The aim is a mean nearest-neighbour distance of 3.092 Å for SrSe (rock salt), within 0.001 Å, and the strain along [110] under uniaxial stress needed for it is determined by calculation (PBEsol, Quantum ESPRESSO). Only the settings -2.4, -1.6, -0.8 and 0 % are available for the runs.

A first run was made at 0 %, giving 3.098 Å. With the value so far being too high, the search is moved towards -0.8 %, because stretching a crystal usually moves its atoms apart. This run gives 3.091 Å. The value is accepted, since it falls within the tolerance of the target. The search ends after two runs.